The Fermi velocity is calculated with PBE+D3(BJ) in CP2K 2026.2 for one candidate at a time, until one of 10 crystals that contain indium gives 12.1 ×10⁵ m/s within 0.3 ×10⁵ m/s.

The table below lists the mean nearest-neighbour distance of every candidate, as obtained in earlier calculations.

| candidate | mean nearest-neighbour distance (Å) |
|---|---|
| InP (NiAs type) | 2.7573 |
| InPb2 (I4/mmm) | 3.3940 |
| GaInSbN (Pmm2) | 2.2281 |
| InN (WC type) | 2.3822 |
| In2Au (antifluorite) | 2.8529 |
| In2Cu (CdI2 type) | 2.7132 |
| InAs (rock salt) | 2.8406 |
| In2Se (I4/mmm) | 3.1431 |
| InAg3 (Cu3Au type) | 2.9425 |
| InAu (P4/mmm) | 2.9179 |

Among crystals that contain indium, a larger mean nearest-neighbour distance has mostly been found together with a higher Fermi velocity in earlier calculations, and the search is guided accordingly. For GaInSbN, the first candidate, the Fermi velocity comes out as 7.5 ×10⁵ m/s. The result is too low. In2Cu, whose mean nearest-neighbour distance is larger at 2.7132 Å, follows and gives 11.1 ×10⁵ m/s. A linear estimate from the last two results places the target near a mean nearest-neighbour distance of 2.8479 Å. The closest remaining candidate, In2Au at 2.8529 Å, yields 11.5 ×10⁵ m/s. The linear estimate based on the last two results is a mean nearest-neighbour distance of 3.0624 Å. In2Se, with 3.1431 Å, is the closest candidate left, and 5.3 ×10⁵ m/s is obtained. The value for In2Se departs from the target despite the rule of thumb, indicating that the mean nearest-neighbour distance is not decisive by itself. The search proceeds. Since the value is too low, InPb2 is calculated next for its larger mean nearest-neighbour distance of 3.3940 Å. The result is 12.3 ×10⁵ m/s. The crystal sought is thus identified after five runs.